## Searching crystals that contain ruthenium for a wanted elastic constant C12

The task: find, among 10 crystals that contain ruthenium, one with an elastic constant C12 of 85.65 GPa, to within 3.00 GPa. Each candidate is calculated separately with PBEsol in the unnamed plane-wave code.

The table lists the formation energy for each candidate. These values come from earlier calculations.

<table>
<tr><th>candidate</th><th>structure</th><th>formation energy (eV/atom)</th></tr>
<tr><td>Al4CuRu</td><td>I422</td><td>-0.321</td></tr>
<tr><td>ZrNbRuC</td><td>P-6m2</td><td>-0.435</td></tr>
<tr><td>Al2CuRu3</td><td>P4/mmm</td><td>-0.238</td></tr>
<tr><td>PtRu5</td><td>P-6m2</td><td>0.008</td></tr>
<tr><td>Ti2Al5Ru</td><td>P4/mmm</td><td>-0.347</td></tr>
<tr><td>AlCuRu2</td><td>I-4m2</td><td>-0.082</td></tr>
<tr><td>TiAl2Ru3</td><td>P-3m1</td><td>-0.721</td></tr>
<tr><td>Ru3WSi2</td><td>P4/mmm</td><td>-0.508</td></tr>
<tr><td>Sr2ScRuO6</td><td>Fm-3m</td><td>-2.558</td></tr>
<tr><td>PdRu</td><td>P4/mmm</td><td>0.262</td></tr>
</table>

Among crystals that contain ruthenium, earlier results link formation energy and elastic constant C12: those with a higher formation energy mostly have a higher elastic constant C12. This helps us pick.

We start with ZrNbRuC. The result is 136.60 GPa.

Since the result is too high, we choose a crystal with a lower formation energy. This is TiAl2Ru3, at -0.721 eV/atom. Its result is 149.57 GPa.

This is further from the target, not closer. So formation energy does not explain everything. The search continues after TiAl2Ru3. Since the result is too high, we choose a crystal with a lower formation energy. This is Sr2ScRuO6, at -2.558 eV/atom. Its result is 84.36 GPa.

So the search ends with this crystal, close enough to 85.65 GPa.